### Selecting from crystals of two elements by volume per atom

We look among 14 crystals of two elements for one with a volume per atom of 43.772 Å³, within 0.900 Å³. The volume per atom is calculated for one candidate at a time, with PET-MAD-S 1.6 in UPET 0.3.1. The known mean atomic masses of the candidates are as follows.

| candidate | mean atomic mass (u) |
|---|---|
| IrS2 (Pa-3) | 85 |
| Ag2O (CdI2 type) | 77 |
| Ba2N (R-3m) | 96 |
| Bi3Sb5 (Cm) | 154 |
| SnO2 (P4_2/nmc) | 50 |
| SnSb (P4/mmm) | 120 |
| TiRe (Cmmm) | 117 |
| TlI (rock salt) | 166 |
| TlBr (CsCl type) | 142 |
| Si7Ge (P3m1) | 34 |
| LuB4 (P4/mbm) | 44 |
| AlAg (P4/mmm) | 67 |
| FeSi (P2_13) | 42 |
| NbCu (Cmcm) | 78 |

The choice follows a trend from earlier results for crystals of two elements: where the mean atomic mass is higher, the volume per atom is mostly larger. For Ag2O, the first candidate, the volume per atom is 14.147 Å³. Below the target, the search moves to a higher mean atomic mass and takes TlI (166 u). This gives 43.606 Å³. This crystal is the one sought, and the search stops.